Among 10 crystals of three elements, the aim was to find one whose mean nearest-neighbour distance is 2.237 Å, give or take 0.020 Å. Each candidate was calculated in turn with PET-MAD-S 1.6, using UPET. The table below lists each candidate together with its mean atomic mass, known beforehand.

```
candidate,mean atomic mass (u)
InAu3Ge4 (P-3m1),125
Mg3ZnO4 (P4/mmm),25
Cu2HN (R3m),36
SrZn2N2 (P-3m1),49
Ca3MgF8 (Pm-3m),25
ZrTiSi2 (P2_1/m),49
ZrHfSi2 (Pmc2_1),81
Ba3Ti2O7 (Fmm2),52
SrLaGa8 (C2/m),78
BaSrF4 (R-3m),50
```

Among crystals of three elements, a higher mean atomic mass usually goes with a larger mean nearest-neighbour distance, at least in earlier results. That steered which candidates I picked.

I started with BaSrF4, which came out at 2.539 Å.

Since the result is above the target, I picked Mg3ZnO4, whose mean atomic mass is lower, at 25 u. It came out at 2.101 Å.

A straight line through the last two results puts the target at a mean atomic mass of about 33 u. Of those left, Cu2HN comes nearest with 36 u, and it gave 1.511 Å.

Cu2HN went the wrong way, contrary to the rule of thumb, which shows that the mean atomic mass is not the whole story. With the result too low, I turned to SrZn2N2, which has a higher mean atomic mass (49 u), and obtained 2.230 Å.

So the answer is SrZn2N2, at 2.230 Å, found in four runs.